Which of 9 crystals that contain gallium has a band gap of 1.41 eV, within 0.09 eV? The band gap is calculated with PW91 in SIESTA 5.4.2, one candidate at a time. A separate relaxation with PBE gave the crystal structures used here. The mean atomic mass of each candidate is already known. The table lists it.

<table>
<tr><th>candidate</th><th>structure</th><th>mean atomic mass (u)</th></tr>
<tr><td>GaInO3</td><td>R-3</td><td>46.5</td></tr>
<tr><td>Mn2AlGa</td><td>Pmmm</td><td>51.6</td></tr>
<tr><td>AlGaIn2P4</td><td>Pc</td><td>56.3</td></tr>
<tr><td>YAlGaN3</td><td>P2_1</td><td>37.9</td></tr>
<tr><td>MnGaNiSn</td><td>F-43m</td><td>75.5</td></tr>
<tr><td>TiGaNiCu</td><td>P4mm</td><td>60.0</td></tr>
<tr><td>Ga2CdS4</td><td>I-4</td><td>54.3</td></tr>
<tr><td>GaIn2Sb3</td><td>Pm</td><td>110.8</td></tr>
<tr><td>AlGa4As5</td><td>Cm</td><td>68.0</td></tr>
</table>

In earlier results for crystals that contain gallium, the mean atomic mass and the band gap mostly move in opposite directions. A higher mean atomic mass thus points to a smaller band gap. This guides the choice.

1. For AlGa4As5, the first candidate, the band gap is 0.46 eV.
2. This lies below the target. We therefore try GaInO3, whose mean atomic mass is lower, at 46.5 u. Its result is 1.38 eV.

This meets the target of 1.41 eV, so the search ends here.